A crystal with the wanted ionisation energy among films with (010) faces

The question was which of these 11 films with (010) faces has an ionisation energy of 5.828 eV, give or take 0.100 eV. I ran the candidates one by one with HSE06@PBE in GPAW. The structures were relaxed with PBE before these calculations.

Earlier calculations give the band gap for each candidate:

| candidate | crystal structure | film | band gap (eV) |
|---|---|---|---|
| ZnGeN2(010) | Pna2_1 | 9.7 Å | 2.81 |
| BaSeS(010) | Cc | 9.8 Å | 2.18 |
| Mg2CdHgTe4(010) | Cm | 7.0 Å | 2.31 |
| Ge2SnTe2Se(010) | Cm | 8.5 Å | 1.20 |
| Si7Ge(010) | Cmm2 | 9.5 Å, H-capped | 1.31 |
| Si2Ge(010) | Imm2 | 11.8 Å, H-capped | 1.57 |
| TaNbO5(010) | P2_1/m | 9.6 Å | 4.08 |
| MgBe3O4(010) | Cm | 7.1 Å | 5.56 |
| Al6SbAs4P(010) | Cm | 12.3 Å | 1.52 |
| MgZnO2(010) | Pmc2_1 | 17.0 Å | 3.67 |
| Zn3Te2S(010) | Cm | 18.9 Å | 1.92 |

Earlier results for films with (010) faces show that those with a larger band gap mostly have a higher ionisation energy. I used that to pick the next candidate. First up was Al6SbAs4P(010). The result was 5.560 eV. That falls short. A crystal with a larger band gap should help, so I ran Zn3Te2S(010), whose band gap is 1.92 eV. It gave 5.630 eV. A straight line through the two latest results hits the target at a band gap of about 3.05 eV. The best match left is ZnGeN2(010), at 2.81 eV, and it gave 6.944 eV. A linear estimate from the last two results points to a band gap near 2.05 eV. The closest remaining candidate is BaSeS(010) (2.18 eV). The result was 4.971 eV. Drawing a straight line through the last two points gives a band gap of roughly 2.45 eV. Mg2CdHgTe4(010), at 2.31 eV, is the nearest one left. It gave 5.864 eV. That matches 5.828 eV within the tolerance. This is the one. It took five runs.